We seek the share of Ti replaced by Ta at which Ti2ZnSi (Pmmm) has a density of states near the Fermi level of 0.448 states/eV per atom, to within 0.004 states/eV per atom. The answer comes from PBEsol calculations run in GPAW. Calculations are available only at 0, 25, 50, 75 and 100 %.

The initial run is made at 50 % and gives 0.559 states/eV per atom.

Since the value is too high and one run gives no trend, a further run follows at 100 %. It gives 0.448 states/eV per atom.

The target of 0.448 states/eV per atom is thus met within the tolerance. The search ends after two runs.